The aim of this part of the work was to locate the biaxial strain in the (110) plane for which the Fermi velocity of TiAg (P4/nmm) equals 3.481 ×10⁵ m/s within a tolerance of 0.060 ×10⁵ m/s. The calculations were carried out with PBEsol in VASP. Since runs are possible only at -0.8, 0, +0.8 and +1.6 %, the answer is restricted to these values.

The first calculation, at −0.8 %, gives 3.980 ×10⁵ m/s.
With the first run at the edge of the range giving too high a value, the search could continue in one direction only, and the run at 0 % then gave 3.943 ×10⁵ m/s.
The direction of the last step was correct, but its size was insufficient. A run further along, at +0.8 %, gives 3.611 ×10⁵ m/s.
Because the value moved towards the target but fell short, we went on to +1.6 %, where the calculation yields 3.297 ×10⁵ m/s.
No available setting reached the target of 3.481 ×10⁵ m/s within the tolerance. Although it lies between the results for the adjacent settings +0.8 % and +1.6 %, both miss it, with +0.8 % coming closest at 3.611 ×10⁵ m/s. A straight line between the two results would reach the target at about +1.13 %.

The following table reports each of these runs in turn, following the order in which they were performed.

| strain (%) | mean Fermi velocity (×10⁵ m/s) |
|---|---|
| −0.8 | 3.980 |
| 0 | 3.943 |
| 0.8 | 3.611 |
| 1.6 | 3.297 |